The aim was to find the volume per atom at which the pressure of BaS (rock salt) reached -1.7 GPa, within 0.1 GPa. This was determined by calculations with revPBE+D3(BJ) in the unnamed code. The runs were restricted to the following settings: 32.141, 32.446, 32.576 and 33.427 Å³.

A first calculation at 32.141 Å³ yielded 0.0 GPa.

The result up to this point was too high. Because a smaller volume means a higher pressure, the setting was changed to 32.446 Å³. This gave -0.4 GPa.

A linear estimate from the last two runs gave about 33.44 Å³, and the calculation was therefore made at 33.427 Å³, the nearest setting, yielding -1.6 GPa.

This met the tolerance, and the search stopped after three runs.